Task: find the biaxial strain in the (010) plane at which SiGeN2O (Cc) has a density of 3.65 g/cm³, within 0.02 g/cm³. The runs use PBEsol in VASP 6.6.1. We can run the calculation at -3, -1.5, 0, +1.5 and +3 % only.

We begin at 0 % and get 3.73 g/cm³. The result is too high. Recall that stretching a crystal usually lowers its density. We therefore try +3 % and get 3.56 g/cm³. A straight line through the last two runs reaches the target at about +1.4 %. The nearest available setting is +1.5 %. It gives 3.65 g/cm³. That is close enough. The search took three runs.